# Selecting a crystal from films that contain calcium by its density of states near the Fermi level

In this protocol the density of states near the Fermi level of 11 films that contain calcium is calculated one crystal after the other with PBE in VASP 6.6.1 until one of them reaches 2.2 states/eV per atom within 0.1 states/eV per atom. The starting point is the mean nearest-neighbour distance of the candidates, taken from earlier calculations and given in the following table.

| candidate | crystal structure | film | mean nearest-neighbour distance (Å) |
|---|---|---|---|
| CaZn2Si2(100) | Imm2 | 8.2 Å | 2.615 |
| Ca6MgAu(100) | C2/m | 17.7 Å | 3.052 |
| CaSi(001) | Cmcm | 5.8 Å | 2.745 |
| Ca2AgSi(010) | Amm2 | 3.9 Å | 2.775 |
| CaAl2C2(110) | P2/m | 7.5 Å | 2.049 |
| CaCo2As2(101) | I4/mmm | 3.7 Å | 2.372 |
| CaMnBi2(100) | P4/nmm | 4.6 Å | 2.937 |
| CaNi2As2(100) | I4/mmm | 4.1 Å | 2.394 |
| CaLa5(010) | C2/m | 3.8 Å | 3.475 |
| CaMg(100) | Cmmm | 7.8 Å | 3.265 |
| BaCaSi4(11-20) | – | 8 Å, Ba at the surface | 2.626 |

In earlier results for films that contain calcium, those with a larger mean nearest-neighbour distance have mostly shown a higher density of states near the Fermi level too, and the selection of candidates relies on this.

1. As the first candidate we take CaMnBi2(100). Its density of states near the Fermi level comes out at 0.5 states/eV per atom.
2. This is too low, so the next candidate should have a larger mean nearest-neighbour distance. We choose CaLa5(010), whose mean nearest-neighbour distance is 3.475 Å, and obtain 2.2 states/eV per atom.

The crystal therefore matches the target within the tolerance and is the one the search was looking for.